We want to find, among 17 crystals of space group Pmmm, a crystal whose Fermi velocity is 2.91 ×10⁵ m/s, allowing 0.20 ×10⁵ m/s. The Fermi velocity is calculated for one candidate after another with PBEsol in VASP 6.6.1. For each candidate the volume per atom is known from earlier calculations, and the values are as follows.

```
candidate	volume per atom (Å³)
TiPtSi2	13.93
TiTaCoRu	14.22
NiRu3	12.68
TaCoSi2	12.94
NiPtMo2	13.90
HfVSi2	14.82
HfNi2W	13.95
MnAlNiIr	12.76
NbCoRuMo	13.96
MnFePdPt	13.51
NiPtW2	14.13
CuAgPdSn	15.86
ZrNbSi2	16.45
AlCoNiIr	11.99
HfRu2W	15.55
ZnGaCu	15.60
PdPtTe2	26.32
```

In earlier results for crystals of space group Pmmm, the volume per atom and the Fermi velocity mostly rise together: a larger volume per atom tends to come with a higher Fermi velocity. This informs which candidate we take.

For NiPtW2, the first candidate, the Fermi velocity is 3.56 ×10⁵ m/s. We are above the target, so we move to a smaller volume per atom and take TaCoSi2 (12.94 Å³). The result is 3.02 ×10⁵ m/s. So this is the crystal in question, and no further candidates need to be checked.